Which share of Ga replaced by Al gives Ga2AsP (P3m1) a lattice parameter c of 6.517 Å, within 0.001 Å, is determined here by calculations with SevenNet-0 in SevenNet. Runs could be performed at 0, 33.3, 50, 83.3 and 100 % and at no other settings.

At 100 %, the first run yields 6.505 Å.
With the first run placed at the extreme end of the range and its result too low, the search could only move in one direction. 83.3 % was therefore tried next, giving 6.508 Å.
On a straight line through the two latest results, the target falls at about 33 %, and the run at 33.3 %, the nearest available setting, gives 6.524 Å.
Drawing a straight line through the last two results puts the target near 55 %, so the next run is at 50 %, the closest setting available. It gives 6.517 Å.
The result falls within the tolerance, which concluded the search.

In the table that follows, the runs discussed above are given in chronological order.

<table>
<tr><th>share replaced (%)</th><th>c (Å)</th></tr>
<tr><td>100</td><td>6.505</td></tr>
<tr><td>83.3</td><td>6.508</td></tr>
<tr><td>33.3</td><td>6.524</td></tr>
<tr><td>50</td><td>6.517</td></tr>
</table>